The aim here is to find the biaxial strain in the (001) plane at which BaCaTi2O6 (P4mm) has a strain normal to the plane of -5.923 %, give or take 0.700 %. Each run uses MACE-MPA-0 in MACE. The available settings are limited to -3, -1.5, +1.5 and +3 %.

We start at -1.5 %, which gives 6.433 %. So far the result is too high, and a crystal that is stretched in a plane usually gets thinner across it. That points to +1.5 %, and the run there gives -3.677 %. Since the last step helped but fell short, we continue to +3 %. The result is -5.547 %. That is within tolerance of the target, so the search stops here after three runs.